The mean nearest-neighbour distance of SiGe7 (Cm) as a function of the pressure

We want to find the pressure at which the mean nearest-neighbour distance of SiGe7 (Cm) reaches 2.39 Å, within 0.01 Å. To answer this, we run r2SCAN calculations in GPAW. Only the following settings can be computed: 0, 1, 2 and 4 GPa.

We start with 0 GPa and obtain 2.43 Å. The result is too high. Physics helps with the next choice here: pressure usually brings the atoms closer together. Following this, we move to 2 GPa, which gives 2.41 Å. If we draw a straight line through the last two results, it meets the target near 4.0 GPa. We therefore run at 4 GPa, the closest available setting, and obtain 2.39 Å. Since this falls within the tolerance, the search ends after three runs.